Among 9 crystals of space group Fm-3m, one with an elastic constant C11 of 126.9 GPa is sought, within 10.0 GPa. The elastic constant C11 comes from LDA runs in VASP 6.6.1, one candidate after the other. Earlier calculations give the mean nearest-neighbour distance of each candidate:

```
candidate  mean nearest-neighbour distance (Å)
AlAg3                                    2.736
SrTi2PbO6                                2.099
AlRu3                                    2.587
SrZr2PbO6                                2.225
SrCaTi2O6                                2.077
SrHf2PbO6                                2.204
Ti3Al                                    2.729
AlCu3                                    2.473
Ba2ZrSnO6                                2.230
```

For crystals of space group Fm-3m, earlier results link a larger mean nearest-neighbour distance to a lower elastic constant C11 in most cases, which helps pick the next candidate.

1. The search starts with SrCaTi2O6, which gives 390.8 GPa.
2. Too high. Next comes Ti3Al, with a larger mean nearest-neighbour distance of 2.729 Å. Result: 128.1 GPa.

This is the crystal that was looked for, so the search ends.